Among 11 selenium-doped crystals, I want one whose change in volume per atom is 3.772 %, within 0.100 %. I run PET-OMat-S in UPET 0.3.1, one candidate after another.

From previous calculations, the candidates have the following distances to the site's neighbours:

| candidate | crystal structure | defect | mean distance to neighbours (Å) |
|---|---|---|---|
| Ga5As4P | Imm2 | Se-doped, cell of 30 atoms | 2.5951 |
| Zn2CdHgS4 | R3m | Se-doped, cell of 32 atoms | 2.5865 |
| In4Sb2AsP | I-4 | Se-doped, cell of 32 atoms | 2.8446 |
| ZnSiN2 | R3m | Se-doped, −1.2% biaxial strain in the (0001) plane, cell of 28 atoms | 2.1983 |
| Ga3Sb2As | P3m1 | Se-doped, cell of 24 atoms | 2.6799 |
| ZnGaNO | Pca2_1 | Se-doped, cell of 32 atoms | 2.3883 |
| In2AsP | Pmn2_1 | Se-doped, cell of 32 atoms | 2.7744 |
| ZnCd5S6 | P3m1 | Se-doped, cell of 36 atoms | 2.5981 |
| Hf4C3N | Pm-3m | Se-doped, cell of 32 atoms | 2.5168 |
| Nb3S4 | P6_3/m | Se-doped, cell of 28 atoms | 2.6819 |
| Hg3S2Cl2 | I2_13 | Se-doped, cell of 28 atoms | 2.5578 |

Among selenium-doped crystals, a larger distance to the site's neighbours has mostly gone with a smaller change in volume per atom in earlier results. This guides my choice. I start with Se-doped Ga3Sb2As. Its change in volume per atom comes out at 1.401 %. That is below the target. Next is Se-doped ZnGaNO, with a smaller distance to the site's neighbours of 2.3883 Å. Result: 5.069 %. A straight line through the last two results puts the target at a distance to the site's neighbours of about 2.4914 Å. Of those left, Se-doped Hf4C3N comes nearest, at 2.5168 Å. It gives 3.827 %. This crystal meets the target. Done after three runs.